## Search over strain along [001] under uniaxial stress for the target transverse strain of AlNiCuRu (P4mm)

Objective: find the strain along [001] under uniaxial stress at which the transverse strain of AlNiCuRu (P4mm) reaches 0.81 %, within 0.08 %. Method: PBEsol calculations in VASP 6.6.1. Calculations can be carried out for -2, -1, +1 and +2 % only, and at no other setting.

A first calculation at +2 % returns −0.82 %. The current value is too low. Since a crystal that is stretched in one direction usually shrinks across it, the next run uses −1 %. It gives 0.42 %. Drawing a straight line through the last two points puts the target near −1.9 %. The run at −2 %, the closest available setting, gives 0.85 %. The result meets the target of 0.81 % within tolerance. The search ends after three runs.